Here is the question. At which biaxial strain in the (100) plane does the volume per atom of Fe3Ni2 (C2/m) reach 11.159 Å³, within 0.030 Å³? We answer it with CHGNet 0.3.0 calculations in the chgnet package. The catch is that runs exist for -2.4, -1.2, 0, +1.2 and +2.4 % and for nothing in between.

Start with 0 %. The value comes out at 11.393 Å³. The value came out too high. What we know is that stretching a crystal usually gives it more volume. So -2.4 % is the sensible next step. It gives 11.177 Å³. That is close enough to the target. The search took two runs.